Out of 13 crystals of space group R3m, the search looks for one with a mean nearest-neighbour distance of 1.9605 Å ± 0.0300 Å. Each candidate is calculated in turn with WC in GPAW 26.7.0.

The mean atomic mass, known for all candidates, is given in the table below.

```
candidate  mean atomic mass (u)
NaGeNO                     31.4
Si3Pb                      72.9
GaAlAs2                    61.6
GaInAs2                    83.6
AlGaSbAs                   73.3
MgZnO2                     30.4
Si3Ge                      39.2
SrAsH                      54.5
Be3CdSe3S                  51.1
AlInSbAs                   84.6
NaCNO                      16.3
Cd2BiCl                   117.3
Si3Sn                      50.7
```

The choice of candidate is guided by earlier results for crystals of space group R3m: where the mean atomic mass is higher, the mean nearest-neighbour distance is mostly larger as well.

Calculated first, AlGaSbAs has a mean nearest-neighbour distance of 2.5161 Å.

As the result exceeds the target, the next candidate should have a lower mean atomic mass. MgZnO2, with 30.4 u, yields 1.9693 Å.

The result is close enough to 1.9605 Å, so this is the crystal that was looked for. The search took two runs.